Using rev-vdW-DF2 in CP2K, we seek the strain along [100] under uniaxial stress for which the density of ReMo3S8 (Imm2) comes to 5.662 g/cm³, allowing a tolerance of 0.004 g/cm³. Because the runs could be performed only at -1.5, -0.75, 0, +0.75 and +1.5 %, the search for the wanted value is restricted to these settings.

Starting at 0 %, the calculation returns 5.617 g/cm³.

The value so far was too low. Because stretching a crystal usually lowers its density, the next run used −1.5 %, which gave 5.661 g/cm³.

The result falls within the tolerance, which ends the search after two runs.